To locate the strain along [100] under uniaxial stress giving a minimum direct gap of 2.613 eV (within 0.010 eV) for MgPbS2 (Pmmn), a series of GLLB-SC calculations was run in GPAW. Before the properties were calculated, each structure had been relaxed at the PBEsol level. The grid of settings comprised -2, -1, 0, +1 and +2 % only.

The initial setting was 0 %, giving 2.549 eV. The value was too low. To establish which way to proceed, a second run was carried out at +1 %, with the result 2.607 eV. This agreed with the target of 2.613 eV within the tolerance, and no more runs were needed after two runs.